Problem: which of the 12 crystals that contain magnesium has a band gap of 2.767 eV, to within 0.100 eV? The band gap is calculated with PBEsol in FLEUR, one candidate at a time. The geometries used here come from relaxations with LDA.

Each candidate's mean atomic mass is already available and is listed here.

```
candidate  structure  mean atomic mass (u)
MgZnO2          R-3m                 30.42
MgZn2O3         P3m1                 33.84
MgZnSeS         P3m1                 50.18
Mg2ZrSnO6     P4/mmm                 35.45
Mg2ZnCdO4       P3m1                 36.30
MgZnO2        P4/mmm                 30.42
MgGeO3           R-3                 28.99
MgSc7          P-6m2                 42.37
MgS         wurtzite                 28.18
Mg2SnPBr3     P4/mmm                 62.57
Mg2GePBr3     P4/mmm                 55.99
MgHgSe2          R3m                 95.71
```

Earlier results for crystals that contain magnesium show that those with a higher mean atomic mass mostly have a smaller band gap. This guides the choice.

The calculation for MgS, taken first, gives 3.446 eV.

Since the value exceeds the target, we choose a higher mean atomic mass: Mg2ZnCdO4 (36.30 u), which gives 0.980 eV.

Too low, so MgGeO3 is tried next, with its lower mean atomic mass of 28.99 u. Result: 4.214 eV.

A linear estimate from the last two results gives a mean atomic mass of roughly 32.26 u. The closest remaining candidate is MgZn2O3, at 33.84 u, which gives 1.270 eV.

The value is too low. Moving to a lower mean atomic mass, MgZnO2 (R-3m) (30.42 u) gives 2.812 eV.

This crystal therefore meets the requirement, which ends the search.